Which of 11 crystals that contain palladium had a Young's modulus of 165.36 GPa, within 4.00 GPa? We calculated one candidate after another with PET-OMat-S in UPET.

Each candidate's volume per atom, taken from earlier calculations, is given in the table.

```
candidate           volume per atom (Å³)
In2AuPd2 (P3m1)                     20.0
CoPd5Si2Ge (Amm2)                   14.3
HfPdO3 (R-3)                        12.8
Ag2AuPd (P-6m2)                     17.2
CoNi4PdSi12 (Cmmm)                  13.6
CuAuPd4Sn2 (Amm2)                   16.6
PdPt2Si (P2_1/m)                    16.5
V2FePd (P4/mmm)                     13.0
Pd3Ir (C2/c)                        15.0
PdPt3S4 (Fmmm)                      19.1
Ni3Pd (P6_3/mmc)                    12.0
```

In earlier results for crystals that contain palladium, the Young's modulus was mostly lower when the volume per atom was larger. The candidates were chosen with this in mind.

First, CoNi4PdSi12 was calculated and gave 113.51 GPa. To bring the value up, we picked Ni3Pd, with a smaller volume per atom of 12.0 Å³, and obtained 162.63 GPa. It met the target of 165.36 GPa, so no further crystals were examined.